## Searching crystals that contain nitrogen for a target minimum direct gap

This part of the data set looks for a crystal among 8 crystals that contain nitrogen whose minimum direct gap is 1.7 eV, to within 0.2 eV. Candidates are calculated one after the other with PBEsol in Elk 10.4.9. The geometries come from an earlier relaxation with rev-vdW-DF2 and were kept as they were for the present calculations.

The table below gives the mean atomic mass of each candidate, which was already known before the search began.

| candidate | mean atomic mass (u) |
|---|---|
| BN (rock salt) | 12 |
| BN (P6_3/mmc) | 12 |
| BN (P-6m2) | 12 |
| GaN (Fmm2) | 42 |
| BN (R3m) | 12 |
| BN (wurtzite) | 12 |
| BN (zinc blende) | 12 |
| BN (Fmm2) | 12 |

For crystals that contain nitrogen, earlier results show that the mean atomic mass and the minimum direct gap mostly move in opposite directions, with a higher mean atomic mass usually meaning a smaller minimum direct gap. This pattern guided which candidates were tried. The search starts with BN (R3m), whose minimum direct gap comes out at 4.6 eV. The result is too high. A crystal with a higher mean atomic mass is chosen next, namely GaN, with 42 u, and the calculation gives 1.6 eV. That result matches the target of 1.7 eV, so this crystal is the one that was sought.